You wanted to know at which biaxial strain in the (001) plane LiCrRu2 (Heusler) has a mean nearest-neighbour distance of 2.526 Å, to within 0.001 Å. I ran PBE in VASP at several settings to find out. For the setting itself, the options are limited to -1, -0.5, 0, +0.5 and +1 %.

At 0 %, the first result was 2.523 Å. With the current value too low, and given that stretching a crystal usually moves its atoms apart, the sensible next step was +1 %. It produced 2.531 Å. A straight line through the last two runs reaches the target at about +0.37 %. The nearest setting available is +0.5 %, which gave 2.526 Å. Since that falls inside the tolerance, no further runs were needed. In total it took three runs.